## LaScAl2O6 (P4/mmm): finding the pressure that gives a chosen volume per atom

We seek the pressure at which the volume per atom of LaScAl2O6 (P4/mmm) comes to 9.779 Å³, within 0.080 Å³. Each run is a calculation with PBE in VASP. The available runs are limited to 0, 5, 10 and 20 GPa.

We begin at 0 GPa. The result is 10.383 Å³. At this stage the value is too high. Because pressure lowers the volume per atom, the search moves to 10 GPa. The result is 9.914 Å³. The target is still ahead. The next setting, 20 GPa, gives 9.535 Å³. The search ends without a setting that meets the tolerance. The target of 9.779 Å³ is bracketed by the results for 10 GPa and 20 GPa, which are neighbours. Of these, 10 GPa comes closest, with 9.914 Å³. Between the two results, a straight line meets the target near 13.6 GPa.